The task is to find, among 9 crystals of space group P6_3/mmc that contain oxygen, one with a minimum direct gap of 2.918 eV ± 0.100 eV. Candidates are calculated one by one with r2SCAN in GPAW 26.7.0. The structures were not relaxed with the method used here. They were relaxed with PBEsol first.

Known beforehand is the mean atomic mass of every candidate:

| candidate | mean atomic mass (u) |
|---|---|
| GeO2 | 34.88 |
| LiO | 11.47 |
| ScInO3 | 41.55 |
| AgBiO2 | 87.21 |
| SnO2 | 50.24 |
| AlInO3 | 37.96 |
| SiO2 | 20.03 |
| LuAlO3 | 49.99 |
| InCuO2 | 52.59 |

For crystals of space group P6_3/mmc that contain oxygen, earlier results link mean atomic mass and minimum direct gap. A higher mean atomic mass usually comes with a smaller minimum direct gap. The next candidate is chosen on this basis.

First comes SiO2, with a minimum direct gap of 6.056 eV. Since this exceeds the target, the search moves to a higher mean atomic mass. InCuO2 has 52.59 u and gives 1.235 eV. Joining the last two results with a straight line gives a target mean atomic mass of about 41.22 u. Next is ScInO3, the closest left at 41.55 u. It gives 2.985 eV. This crystal is the one sought. No further candidates need checking.